The task is to find which of 11 crystals of space group Cm has a minimum optical phonon frequency of 168.7 cm⁻¹, within 3.0 cm⁻¹. We calculate the minimum optical phonon frequency for one candidate at a time with PET-OMat-S in UPET. We start from the bulk modulus of each candidate, which earlier calculations provide. The table shows the values.

```
candidate    bulk modulus (GPa)
Nb3VC2N2                  294.9
BiSb3Te3Se3                16.7
ScAl2In3N6                139.6
HfGeSn2N4                  83.1
Si4Ge5Pb                   60.9
TaNb2P3                   191.4
Si2GeSnC2                 118.1
AlGa2In2P5                 69.2
MgMnTeSe                   55.0
Co2NiRuSi8                154.6
Al5Ru3Mo3                 162.8
```

For crystals of space group Cm, earlier results suggest that the bulk modulus and the minimum optical phonon frequency rise together: a higher bulk modulus mostly means a higher minimum optical phonon frequency. The choice of candidate follows this rule. We start with MgMnTeSe, which gives 45.4 cm⁻¹. Since the result is too low, the next candidate should have a higher bulk modulus. We take Nb3VC2N2 (294.9 GPa) and get 170.4 cm⁻¹. This is the crystal we were looking for, so the search stops here.